Search over biaxial strain in the (001) plane for a target strain normal to the plane in Ba2ZnHgO4 (P4/mmm)

The target is a strain normal to the plane of 0.615 % for Ba2ZnHgO4 (P4/mmm), with a tolerance of 0.100 %. We vary the biaxial strain in the (001) plane and compute each setting with MACE-MPA-0 in MACE 0.3.16. Runs are possible only at -2, -1, +1 and +2 %, and the search therefore stays within this set.

At +1 %, the first calculation yields −0.621 %. So far the value is too low. We know that a crystal that is stretched in a plane usually gets thinner across it. The next run therefore uses −2 % and returns 1.329 %.

From a linear estimate through the last two points, the target lies at about −0.9 %. At the nearest setting, −1 %, we find 0.642 %. This lies within the tolerance, and the search ends after three runs.